Among 9 crystals of space group I4/mmm, which has a formation energy of -1.037 eV/atom? We accept a deviation of 0.100 eV/atom. The formation energy comes from SevenNet-l3i5 calculations in SevenNet 0.13.0, one candidate at a time. The mean atomic mass is already known for each candidate.

```
candidate    mean atomic mass (u)
Na4ZnTe2Cl2                  53.7
K2CaF4                       27.8
NbNi3                        67.2
HfCr2CN2                     53.8
Tl2Cd2CuO6                   72.1
Na2SrTa2Te7                 115.7
Ta3NbIr4                    175.6
Zr3GeO8                      39.5
SiGe2SnPb8                  162.5
```

Earlier results for crystals of space group I4/mmm link the two properties: a higher mean atomic mass usually means a higher formation energy. We use this to choose. The first candidate is Na2SrTa2Te7. Its formation energy comes out as -0.470 eV/atom. Since the value is too high, the next candidate has a lower mean atomic mass. That is Tl2Cd2CuO6, with 72.1 u. Its result is -0.609 eV/atom. The value is too high. Next comes Na4ZnTe2Cl2, whose mean atomic mass is lower, at 53.7 u. It gives -1.077 eV/atom. This crystal fits. No further candidate is needed.